Which of 15 films with (11-20) faces has a net spin moment per atom of 0.95 μB, within 0.06 μB? The net spin moment per atom is calculated one candidate at a time with PBE in VASP 6.6.1.

The table below lists the mean nearest-neighbour distance of each candidate from earlier calculations.

| candidate | crystal structure | film | mean nearest-neighbour distance (Å) |
|---|---|---|---|
| CoIr(11-20) | R-3m | 4.0 Å | 2.45 |
| Cr2SbAs(11-20) | P-6m2 | 5.7 Å | 2.55 |
| MnSb(11-20) | NiAs type | 6.1 Å | 2.71 |
| NiCu(11-20) | R-3m | 5.0 Å | 2.43 |
| Ta5V2N7(11-20) | – | 10 Å, V at the surface | 2.14 |
| V3Cr2B10(11-20) | – | 8 Å, Cr at the surface | 1.90 |
| TiMo2N3(11-20) | – | 9 Å, Ti at the surface | 2.10 |
| CoCu(11-20) | WC type | 3.7 Å | 2.35 |
| CrN(11-20) | WC type | 8.0 Å | 1.97 |
| CoPd(11-20) | R-3m | 4.0 Å | 2.48 |
| V2Mo3N5(11-20) | – | 7 Å, V at the surface | 2.08 |
| FeNi(11-20) | R-3m | 5.0 Å | 2.43 |
| FeCuSe2(11-20) | P3m1 | 5.9 Å | 2.33 |
| FeNiPt(11-20) | P3m1 | 6.7 Å | 2.46 |
| NdY(11-20) | R-3m | 3.6 Å | 3.56 |

Earlier data on films with (11-20) faces show a trend. A larger mean nearest-neighbour distance mostly comes with a larger net spin moment per atom.

The first candidate is MnSb(11-20). Its net spin moment per atom comes out at 1.74 μB.

This is too high. A crystal with a smaller mean nearest-neighbour distance is next: FeCuSe2(11-20), with 2.33 Å. It gives 0.59 μB.

Drawing a straight line through the last two results gives a mean nearest-neighbour distance near 2.45 Å. Next is CoIr(11-20), with 2.45 Å. It gives 0.91 μB.

This meets the target of 0.95 μB. The search ends here.